# A band gap to order: picking from crystals of space group P3m1 that contain selenium

Which of 12 crystals of space group P3m1 that contain selenium has a band gap of 1.334 eV, within 0.060 eV? To find out, the band gap is calculated with LDA (VWN) in FLEUR MaX-R8.1, one candidate at a time. All geometries had first been relaxed with PBEsol, a different method from the one used here. The following table lists the known mean atomic mass of each candidate.

```
candidate,mean atomic mass (u)
MgCdSe2,73.66
Cd3HgSeS3,89.12
Zn2HgTeSe2,102.82
MgZn2Se3,65.33
Cd6SeS5,76.14
Zn6SeS5,52.63
Hg4Te3Se,158.02
Cd4Te3Se,113.93
Cd4TeSe2S,95.91
ZnHgSe2,105.98
Mg3Se2S,43.82
Hg6SeS5,120.23
```

Earlier results for crystals of space group P3m1 that contain selenium show that those with a higher mean atomic mass mostly have a smaller band gap. This guides the choice of the next candidate.

We begin with Cd6SeS5. Its band gap comes out as 0.543 eV.

The result lies below the target. We move to a crystal with a lower mean atomic mass, Mg3Se2S (43.82 u), and get 2.448 eV.

If the last two results are joined by a straight line, the target falls at a mean atomic mass of roughly 62.72 u. Of the remaining crystals, MgZn2Se3 (65.33 u) is nearest, and it yields 1.321 eV.

The value lies within the tolerance, which makes this crystal the answer to the search.